Finding the biaxial strain in the (110) plane that gives GeO2 (rutile) a chosen minimum direct gap

At which biaxial strain in the (110) plane does GeO2 (rutile) have a minimum direct gap of 0.7 eV, within 0.1 eV? Calculations with PBE in Quantum ESPRESSO provide the answer. It is worth keeping in mind that the runs are limited to a fixed set of settings, namely 0, +0.75, +1.5 and +2.25 %.

Our first run is at 0 %. It gives 1.2 eV. Since the first run, made at the end of the range, gave a value that was too high, every setting that could lower it lies on the same side. We take +1.5 % next and find 0.9 eV. From a straight line through the two latest points, the target should lie near +2.50 %. The closest setting available, +2.25 %, yields 0.7 eV. Since this lies within the tolerance, no further runs are needed. In total the search took three runs.